## Finding a target Debye temperature among crystals that contain barium

Using r2SCAN in GPAW 26.7.0, we calculate the Debye temperature of candidates from a set of 9 crystals that contain barium, one at a time, until one lies within 7.00 K of 228.98 K. We already know the mean atomic mass of all candidates. Here it is:

| candidate | structure | mean atomic mass (u) |
|---|---|---|
| BaB6 | Pm-3m | 29 |
| BaS | rock salt | 85 |
| BaCl2 | fluorite | 69 |
| BaSr3S4 | Pm-3m | 66 |
| BaHg | CsCl type | 169 |
| BaTiSe3 | cubic perovskite | 84 |
| BaPb2 | CdI2 type | 184 |
| BaPt2 | cubic Laves | 176 |
| BaTe | rock salt | 132 |

Among crystals that contain barium, a higher mean atomic mass mostly goes with a lower Debye temperature, according to earlier results. That helps us decide which candidate to try. We start with BaHg, which gives 137.44 K. To bring the result up, we choose BaTe, whose mean atomic mass of 132 u is lower. Its result is 178.28 K. A linear estimate from the last two results points to a mean atomic mass of roughly 86 u. The closest candidate left is BaS, at 85 u, which gives 256.95 K. After three runs, the search ends without a match. Going by the results so far and the rule we used to choose candidates, the crystal we want should have a mean atomic mass between 85 u and 132 u, but none of the untried candidates falls in that range. The closest result was the one for BaS, at 256.95 K.